MgO (rock salt): finding the biaxial strain in the (001) plane that gives a chosen density

At which biaxial strain in the (001) plane does the density of MgO (rock salt) come to 3.62 g/cm³, within 0.01 g/cm³? I answered this with LDA calculations in SIESTA. The available settings are 0, +0.8, +1.6 and +2.4 %. No runs are possible between or beyond these values.

The search began at 0 %, with a result of 3.66 g/cm³. The current value is too high. Stretching a crystal usually lowers its density, so I chose +1.6 % as the next setting. It gave 3.58 g/cm³. A linear estimate from the last two runs points to about +0.80 %. I used +0.8 %, the closest available setting, and it gave 3.62 g/cm³. Since this lies within the tolerance, no further runs were needed. The search took three runs in total.

I collect all the runs from this section in the following table, in the order in which they were made.

| strain (%) | density (g/cm³) |
|---|---|
| 0 | 3.66 |
| 1.6 | 3.58 |
| 0.8 | 3.62 |